Target: a volume per atom of 23.663 Å³ for Na4AuBiS4 (C2/m), within 0.010 Å³, reached by adjusting the strain along [010] under uniaxial stress. Method: PBEsol, in VASP. Within this protocol, a run can be made at each of -3.6, -2.4, -1.2 and 0 %, and at no setting outside this list.

At 0 %, the starting point, the calculation gives 23.959 Å³. The value so far is too high. Since stretching a crystal usually gives it more volume, the next run moves to -1.2 %, which gives 23.876 Å³. The last two runs, joined by a straight line, point to roughly -4.3 %. The closest setting that can be used is -3.6 %, and it yields 23.670 Å³. That is within the tolerance, and no further run is needed.